Among 11 crystals that contain tantalum, the task is to find a crystal whose density is 5.81 g/cm³ to within 0.10 g/cm³. The density is calculated with PBE+D3(BJ), in GPAW, candidate by candidate.

The candidates are listed below with their mean atomic mass, which is already known.

```
candidate	mean atomic mass (u)
TaWSe2S2 (Pm)	97.8
TaBiSe2S2 (Cm)	102.0
TaSbBr (P3m1)	127.5
YTaIBr7 (P1)	95.6
TaMoTeS3 (P3m1)	83.4
HfTaW2S8 (P-6m2)	82.0
Ta2NiS5 (Cmcm)	72.6
TaWTeS3 (P3m1)	98.1
TiTaMo2S8 (P3m1)	56.4
TaSnSe4 (P2/m)	102.6
TaFeS4 (P-6m2)	60.8
```

In crystals that contain tantalum, as earlier results show, a higher density mostly accompanies a higher mean atomic mass. The search uses this as a guide.

First comes TaSnSe4. Its density is 7.05 g/cm³. Above target. Next is TaMoTeS3, whose mean atomic mass is lower, at 83.4 u. It returns 7.28 g/cm³. Contrary to the rule of thumb, the result for TaMoTeS3 moves away from the target, so the mean atomic mass is only a rough guide. The search continues. As the value is above the target, TaFeS4 is chosen next for its lower mean atomic mass of 60.8 u. It yields 5.83 g/cm³. The search ends with this crystal, which meets the target after three runs.